Picking a crystal by its bulk modulus from crystals of space group Pmm2

We look for a bulk modulus of 51 GPa, within 2 GPa, among 12 crystals of space group Pmm2, calculating one candidate at a time with PBE in SIESTA 5.4.2. Earlier calculations give the formation energy of each candidate:

| candidate | formation energy (eV/atom) |
|---|---|
| Cu3SbP | 0.171 |
| LaZrHf2 | 0.212 |
| AlInBiP | -0.100 |
| LuZrHf2 | 0.030 |
| SrCdPCl | -1.130 |
| NaZn2TlF6 | -2.404 |
| RbLaSeO | -2.088 |
| Zn2Hg2Te3S | -0.357 |
| AlInSbP | -0.227 |
| CaCdPCl | -1.127 |
| InBAsP | 0.112 |
| Hg4Te3S | -0.270 |

Among crystals of space group Pmm2, a higher formation energy mostly goes with a higher bulk modulus, according to earlier results. This helps us choose.

First comes CaCdPCl: 46 GPa.

Too low. We pick a crystal with a higher formation energy, Zn2Hg2Te3S (-0.357 eV/atom), and get 53 GPa.

That is close enough to the target of 51 GPa, so this crystal is the answer.